The aim is to find the biaxial strain in the (001) plane at which the volume per atom of CaZrMn2Co2 (Imm2) reaches 14.852 Å³, to within 0.020 Å³. The volume per atom is calculated with SevenNet-l3i5 in SevenNet. Calculations are available only at the following settings: -1, 0, +1 and +2 %.

Starting at 0 %, the result is 14.806 Å³. The next run uses +1 % and gives 14.919 Å³. This choice follows from the value so far being too low, since stretching a crystal usually gives it more volume. Here the search finishes with no setting inside the tolerance. The results for 0 % and +1 %, which sit next to each other among the available settings, bracket the target of 14.852 Å³. The nearest result is that of 0 %, 14.806 Å³, and a linear estimate puts the target at about +0.4 %.